We want the strain along [1-100] under uniaxial stress at which YAlO3 (R32) has a volume per atom of 11.820 Å³, to within 0.007 Å³, and we find it with MACE-MPA-0 calculations in MACE. The possible settings are -1.2, 0, +1.2 and +2.4 %. Runs at other values are not an option.

We start at 0 % and get 11.721 Å³. Physics gives a clear hint here, since stretching a crystal usually gives it more volume. As the value so far is too low, the next step is +2.4 %, which yields 11.818 Å³. This is close enough to the target of 11.820 Å³, and the search stops.